To find a crystal among 16 crystals of space group Cm that contain phosphorus with a band gap of 0.720 eV to within 0.050 eV, sequential PBEsol calculations were carried out in VASP 6.6.1. The mean atomic mass, already known for every candidate, is listed in the following table.

| candidate | mean atomic mass (u) |
|---|---|
| In8AsP7 | 75.6 |
| Al3Ga2InP2N4 | 37.8 |
| Al3Ga2InAs2P4 | 50.7 |
| AlGa2In3As3P3 | 69.0 |
| AlGa2BP4 | 37.6 |
| AlGa4SbAsP3 | 59.5 |
| Al2Ga4AsP5 | 46.9 |
| TaNbAs2P2 | 80.9 |
| B8P3N5 | 15.6 |
| HfGeSn2P4 | 76.6 |
| Ga3In3Sb2P4 | 76.8 |
| Al5As2P3 | 37.8 |
| AlGa2In2As2P3 | 63.9 |
| Al2Ga3Sb3P2 | 69.0 |
| Al2InSbP2 | 58.7 |
| GaIn4As2P3 | 77.2 |

For crystals of space group Cm that contain phosphorus, earlier results indicated that the band gap was mostly smaller when the mean atomic mass was higher. The choice of candidates followed this trend.

The first candidate was Al2Ga4AsP5, with a calculated band gap of 1.318 eV. To lower the result, we selected Al2Ga3Sb3P2, whose mean atomic mass of 69.0 u was higher, and obtained 0.337 eV. The last two results, joined by a straight line, pointed to a mean atomic mass of about 60.4 u. Among those left, AlGa4SbAsP3 was closest at 59.5 u, and it gave 0.715 eV. The search among crystals ended here, as this candidate matched the target within the tolerance.